### Searching films that contain palladium for a wanted work function

Here we search 14 films that contain palladium for a work function of 4.215 eV. The tolerance is 0.040 eV. We calculate one candidate after the other with PBE in VASP.

Earlier calculations give the mean nearest-neighbour distance of each candidate. Here they are.

\begin{tabular}{lrrr}
\hline
candidate & crystal structure & film & mean nearest-neighbour distance (Å) \\
\hline
LiPd3(111) & Cu3Au type & 9.0 Å & 2.715 \\
TaPd3(100) & I4/mmm & 3.9 Å & 2.636 \\
Ni5Pd2(110) & – & 9 Å, Pd at the surface & 2.477 \\
PdSn4(001) & Ccce & 13.1 Å & 2.741 \\
CoNiPd(11-20) & P3m1 & 6.6 Å & 2.429 \\
Mg2ZnPd(110) & Heusler & 11.4 Å & 2.743 \\
Pd2BC2(110) & I4/mmm & 4.1 Å & 1.702 \\
CoPdSi2(100) & P2\_1 & 4.6 Å & 2.351 \\
PdPb2(101) & I4/mcm & 11.3 Å & 2.897 \\
PdTe2(001) & Pa-3 & 13.3 Å & 2.738 \\
NiPdSiGe(100) & Pmn2\_1 & 5.0 Å & 2.341 \\
Cu2AuPdSn2(100) & I4mm & 4.0 Å & 2.615 \\
NiPd(11-20) & R-3m & 5.4 Å & 2.494 \\
AlNiPdBi(100) & Pmn2\_1 & 6.3 Å & 2.515 \\
\hline
\end{tabular}

Earlier results for films that contain palladium show that those with a larger mean nearest-neighbour distance mostly have a smaller work function. We use this to guide the choice. We start with NiPdSiGe(100). The result is 4.458 eV. Too high. The next candidate should have a larger mean nearest-neighbour distance. We choose TaPd3(100), whose mean nearest-neighbour distance is 2.636 Å, and get 4.885 eV. For TaPd3(100), the value went the wrong way. The rule of thumb did not hold here. The mean nearest-neighbour distance is only part of the story, so we continue. We are above the target. So we look for a larger mean nearest-neighbour distance. PdPb2(101), at 2.897 Å, gives 3.977 eV. From the last two results, a straight line points to a mean nearest-neighbour distance of roughly 2.829 Å. We take Mg2ZnPd(110), with 2.743 Å, as the closest. It gives 3.977 eV. This is too low, so we go to a crystal with a smaller mean nearest-neighbour distance. That is LiPd3(111), with 2.715 Å. Its result is 4.671 eV. We are above the target. So we look for a larger mean nearest-neighbour distance. PdSn4(001), at 2.741 Å, gives 4.211 eV. That is close enough to 4.215 eV. This crystal is the one we wanted.